## Picking a crystal by effective electron mass among crystals of two elements

I wanted one of 11 crystals of two elements with an effective electron mass of 0.48 mₑ, within 0.01 mₑ. The candidates were calculated one by one with PBEsol in GPAW.

For each candidate, the minimum direct gap is already available from earlier calculations:

```json
[
  {"candidate": "CuH (wurtzite)", "minimum direct gap (eV)": 1.4},
  {"candidate": "Au2Se (Pn-3m)", "minimum direct gap (eV)": 1.7},
  {"candidate": "SiO2 (Pnma)", "minimum direct gap (eV)": 5.7},
  {"candidate": "CuI (zinc blende)", "minimum direct gap (eV)": 1.1},
  {"candidate": "SrSe (rock salt)", "minimum direct gap (eV)": 2.7},
  {"candidate": "Na2S (antifluorite)", "minimum direct gap (eV)": 2.4},
  {"candidate": "ZnSe (zinc blende)", "minimum direct gap (eV)": 1.2},
  {"candidate": "Ga2Se3 (Cc)", "minimum direct gap (eV)": 1.0},
  {"candidate": "CaS (rock salt)", "minimum direct gap (eV)": 3.0},
  {"candidate": "BP (wurtzite)", "minimum direct gap (eV)": 2.7},
  {"candidate": "Sr3As2 (Fdd2)", "minimum direct gap (eV)": 0.9}
]
```

What helps here is that, in earlier results for crystals of two elements, a larger minimum direct gap has mostly come with a larger effective electron mass. So the minimum direct gap can guide which one to check.

I started with BP, which gives 0.34 mₑ.

Since the result is below the target, I picked a crystal with a larger minimum direct gap, CaS with 3.0 eV, and got 0.40 mₑ.

The value falls short, so the search moves to a larger minimum direct gap. SiO2, with 5.7 eV, comes out at 0.48 mₑ.

This one meets the target of 0.48 mₑ, so the search ends here after three runs.